The question to be answered is which of 12 crystals of space group R3 has an elastic constant C44 of 57 GPa, within 1 GPa. The elastic constant C44 is calculated for one candidate at a time with SevenNet-l3i5+D3(BJ) in SevenNet. The following values of the volume per atom are available from earlier calculations.

| candidate | volume per atom (Å³) |
|---|---|
| AlIn3O6 | 11.732 |
| Na2NbBiO6 | 12.684 |
| LaYScAlO6 | 12.446 |
| Zn2GeSnO6 | 10.649 |
| Y2ScInO6 | 13.373 |
| ZrTiZn2O6 | 11.122 |
| Y3SbO6 | 14.820 |
| LiNbAgSbO6 | 11.502 |
| LaY2ScO6 | 14.247 |
| La5AlO9 | 15.672 |
| HfZn2GeO6 | 10.671 |
| Mg4Ti2SiGeO12 | 9.836 |

The selection is guided by earlier results for crystals of space group R3, in which a larger volume per atom mostly accompanies a lower elastic constant C44.

For HfZn2GeO6, taken first, the elastic constant C44 comes out as 85 GPa.

A value above the target calls for a crystal with a larger volume per atom. The choice falls on LaY2ScO6 (14.247 Å³), which yields 57 GPa.

The search is concluded here, as this crystal gives the required value.